Which of 11 crystals that contain rhodium has a density of states near the Fermi level of 0.42 states/eV per atom, to within 0.03 states/eV per atom? The density of states near the Fermi level is calculated with optB88-vdW in VASP, one candidate at a time.

We start from the following table, which gives the known mean atomic mass of each candidate.

| candidate | mean atomic mass (u) |
|---|---|
| CuAgRhIr (P3m1) | 116.6 |
| Ta3Rh (Cu3Au type) | 161.4 |
| Cu2Rh (CdI2 type) | 76.7 |
| LiAl2Rh (Heusler) | 41.0 |
| ZnRh (CsCl type) | 84.1 |
| ZrRh (CsCl type) | 97.1 |
| Ta3Rh (Pm-3n) | 161.4 |
| Al3NiRh2 (P4/mmm) | 57.6 |
| TaCo2Rh (P4/mmm) | 100.4 |
| Al3Rh (Cu3Au type) | 46.0 |
| Cu2PtRh (R3m) | 106.3 |

In earlier results for crystals that contain rhodium, those with a higher mean atomic mass have mostly had a higher density of states near the Fermi level, so we choose candidates with this in mind. The search opens with ZrRh, which gives 0.96 states/eV per atom. The result is above the target. The next candidate should have a lower mean atomic mass, and LiAl2Rh, at 41.0 u, gives 0.37 states/eV per atom. The straight line through the last pair of results reaches the target at a mean atomic mass of about 45.8 u. We therefore take Al3Rh, whose mean atomic mass is 46.0 u, and find 0.33 states/eV per atom. Against expectation, Al3Rh moves us away from the target, so the mean atomic mass alone cannot guide the choice. We go on. To bring the value up, we move to Al3NiRh2, whose mean atomic mass of 57.6 u is higher. Its result is 0.43 states/eV per atom. This is the crystal that meets the target of 0.42 states/eV per atom, and we stop after four runs.